The target is a mean nearest-neighbour distance of 2.018 Å ± 0.002 Å for Ti2AlAuO6 (P4/mmm). The required pressure is found from MACE-MPA-0 runs in MACE 0.3.16. Calculations are available only at 0, 3, 6, 9 and 12 GPa.

Starting at 0 GPa gives 2.042 Å. Because pressure usually brings the atoms closer together, a value that is too high points to 6 GPa. It gives 2.021 Å.

Continuing beyond the last setting to 9 GPa gives 2.012 Å. No setting meets the target of 2.018 Å. It lies between the results for the neighbours 6 GPa and 9 GPa, both outside tolerance. 6 GPa comes closest, at 2.021 Å, and a straight line between the two gives about 7.0 GPa.